To find where the band gap of MgO (rock salt) comes to 8.047 eV, within 0.020 eV, we vary the biaxial strain in the (111) plane and calculate each setting with GLLB-SC in GPAW 26.7.0. All calculations start from crystal structures that PBE has already relaxed. We can compute the crystal only at -1.6, -0.8, 0, +0.8 and +1.6 %.

A first calculation at 0 % yields 7.979 eV. That is too low, and one run does not show which way to go, so we try +0.8 %. It gives 7.772 eV.

The result moved away from the target, so we go the other way, to -0.8 %, which returns 8.090 eV. The search ends without a match. Settings -0.8 % and 0 % sit next to each other and their results enclose the target of 8.047 eV, but each falls outside the tolerance. The best available is -0.8 %, giving 8.090 eV. Interpolating linearly between the two puts the target at roughly -0.49 %.